The task is to find, among 10 crystals of four elements, a crystal with an effective hole mass of 0.610 mₑ, within 0.070 mₑ. The effective hole mass is computed for one candidate after another, using LAK in VASP. The crystal structures were relaxed beforehand with PBEsol.

For each candidate, the minimum direct gap is known from earlier work. We list them here.

| candidate | structure | minimum direct gap (eV) |
|---|---|---|
| Ti2SnPb3O9 | P4mm | 2.658 |
| Ga6SbAsP4 | Pm | 1.256 |
| Ti5Pt5Si2Ge3 | R3m | 1.602 |
| Y6ScGaN8 | P2/m | 0.934 |
| AlGaInAs3 | P3m1 | 1.009 |
| Sc2AlGaN4 | P3m1 | 3.637 |
| Al2GaInN4 | P3m1 | 2.000 |
| ScAl2GaN4 | P-42m | 4.335 |
| MgCd5SeS5 | P3m1 | 1.880 |
| Ga2InBN4 | Cm | 1.707 |

Among crystals of four elements, a larger minimum direct gap mostly goes with a larger effective hole mass. This is known from earlier results. It helps us choose the next candidate.

The first candidate is ScAl2GaN4. Its effective hole mass comes out as 2.101 mₑ. The last result lies above the target. We pick Ti2SnPb3O9, since its minimum direct gap of 2.658 eV is smaller. Its result is 0.632 mₑ. The result agrees with the target 0.610 mₑ within the tolerance. The search ends with this crystal after two runs.